This search covers 11 crystals that contain gallium. The target density is 5.23 g/cm³, within 0.05 g/cm³. Candidates are calculated one after the other with PBE in VASP. The mean atomic mass is already known for each candidate:

| candidate | structure | mean atomic mass (u) |
|---|---|---|
| GaSb | NiAs type | 95.74 |
| GaC2 | P4/nmm | 31.25 |
| Zn2Ga2O3 | P3m1 | 45.46 |
| Al3Ga2As5 | P1 | 59.50 |
| GaS2 | R3m | 44.61 |
| Na2GaCl3 | I4/mmm | 37.01 |
| Ga3In2As5 | I-4m2 | 81.34 |
| GaB3 | P4/mmm | 25.54 |
| GaP | CsCl type | 50.35 |
| GaInSeS4 | Imma | 55.96 |
| AlGa2N2 | P4/mmm | 38.89 |

Earlier results for crystals that contain gallium show a trend. Those with a higher mean atomic mass mostly have a higher density. This guides the choice of candidates.

Al3Ga2As5 is calculated first. The density is 4.18 g/cm³. The result is too low. Next is a crystal with a higher mean atomic mass: Ga3In2As5, with 81.34 u. It gives 5.20 g/cm³. This crystal is the one sought. The search ends.